**Lattice parameter a of TaB2 (P6/mmm) as a function of pressure**

Using VASP with PBEsol, we search for the pressure that brings the lattice parameter a of TaB2 (P6/mmm) to 3.0709 Å within 0.0010 Å. The accessible settings are restricted to 0, 3, 6 and 9 GPa.

A first calculation at 9 GPa yields 3.0629 Å.

The value is too low. Since pressure usually shortens the lattice parameters, the next setting is 6 GPa, which gives 3.0709 Å.

With this result within tolerance, the search for 3.0709 Å ends.